Calculations with rSCAN in GPAW are used to find a thickness of a film with (110) faces for LiH (rock salt). At that setting, the band gap should equal 3.365 eV within 0.010 eV. The crystal structures had been relaxed beforehand with PBEsol. Only the settings 4.2, 7, 9.8 and 12.6 Å can be computed. Values between them are not available.

The first run, at 9.8 Å, gives 3.401 eV. The value is above the target. The direction to move is not yet known, so we try 7 Å. The result is 3.368 eV. This is within the tolerance. No further run is needed.